For GaP (zinc blende), we look for the share of P replaced by Sb at which the mean nearest-neighbour distance comes to 2.42 Å, allowing a deviation of 0.01 Å. Each run uses HSE06 in the unnamed code. Calculations are available only at the following settings: 0, 25, 50, 75 and 100 %.

We begin at 100 % and obtain 2.66 Å. Our first choice was an extreme setting, and it produced a value that is too high. Only one side of the range is left to search. Running 50 % gives 2.47 Å. The last step helped but did not go far enough. At 0 % the result is 2.37 Å. From a linear estimate based on the last two results, the target lies near 25 %. At 25 %, the closest setting, the result is 2.42 Å. Since this result is within the tolerance of the target, no further run is needed.

All of the runs discussed in the steps above are summarised in the table that follows, in the order they were made.

```
share replaced (%)  mean nearest-neighbour distance (Å)
100                                                2.66
50                                                 2.47
0                                                  2.37
25                                                 2.42
```